## Which of the crystals of space group C222 has the wanted density

Which of 9 crystals of space group C222 has a density of 7.57 g/cm³, within 0.20 g/cm³? We calculate the density for one candidate at a time with rSCAN in VASP.

Below, the candidates are listed with their known mean atomic mass.

| candidate | mean atomic mass (u) |
|---|---|
| Si2GeO6 | 25.0 |
| AuPdSn8 | 125.3 |
| HfSi2O6 | 36.7 |
| Ta2NbAl6 | 68.5 |
| Ta2NbSi6 | 69.3 |
| Ta2NbGe6 | 99.0 |
| Si2SnO6 | 30.1 |
| Si2CO6 | 18.2 |
| TiSi2O6 | 22.2 |

Earlier results for crystals of space group C222 suggest a rule. Those with a higher mean atomic mass mostly show a higher density, and this steers the choice. We start with HfSi2O6 and obtain a density of 3.64 g/cm³. The result falls short of the target. We pick a crystal with a higher mean atomic mass, Ta2NbGe6 at 99.0 u, and obtain 10.19 g/cm³. Drawing a straight line through the last two results gives a mean atomic mass of about 74.1 u for the target. Next, then, is Ta2NbSi6 (69.3 u), with 7.93 g/cm³. A straight line through the last two results puts the target at a mean atomic mass of about 64.6 u. Of those left, Ta2NbAl6 comes nearest (68.5 u), and it gives 6.82 g/cm³. This search ends after four runs with no match for the target of 7.57 g/cm³. By the search rule, the mean atomic mass of the wanted crystal should lie between 68.5 u and 69.3 u. No candidate left on the list has a mean atomic mass there. The best result so far was that of Ta2NbSi6, at 7.93 g/cm³.